### On the mean nearest-neighbour distance of crystals of space group Cmmm that contain oxygen and the search for a target value

We search 9 crystals of space group Cmmm that contain oxygen for a mean nearest-neighbour distance of 2.11 Å, allowing a tolerance of 0.01 Å. Each candidate is treated individually with VASP 6.6.1 at the r2SCAN level. The mean atomic mass of each candidate, already known, is listed below.

| candidate | mean atomic mass (u) |
|---|---|
| RhIrO4 | 59.85 |
| Si2SnPbO8 | 42.51 |
| ZrTi2SiO8 | 28.59 |
| Ta2CuO6 | 57.94 |
| Ta2NiO6 | 57.40 |
| Hf3SiO8 | 57.63 |
| La3TiBi2O9 | 68.44 |
| MgSb2O6 | 40.42 |
| Ba4TiRuO8 | 59.02 |

Within crystals of space group Cmmm that contain oxygen, a higher mean atomic mass has mostly been found together with a larger mean nearest-neighbour distance in previous results, and this observation informs which candidate is examined next.

The first candidate is Ta2CuO6, with a calculated mean nearest-neighbour distance of 1.95 Å.

With the result too low, RhIrO4 is selected for its higher mean atomic mass (59.85 u). Its calculated value is 1.96 Å.

The result being too low, the search proceeds to La3TiBi2O9, whose mean atomic mass of 68.44 u is higher. It returns 2.16 Å.

After three runs, no crystal satisfying the criterion was identified. The closest result is 2.16 Å for La3TiBi2O9. According to the guiding rule and the data collected, the sought crystal should exhibit a mean atomic mass between 59.85 u and 68.44 u, and none of the candidates not yet examined lies there.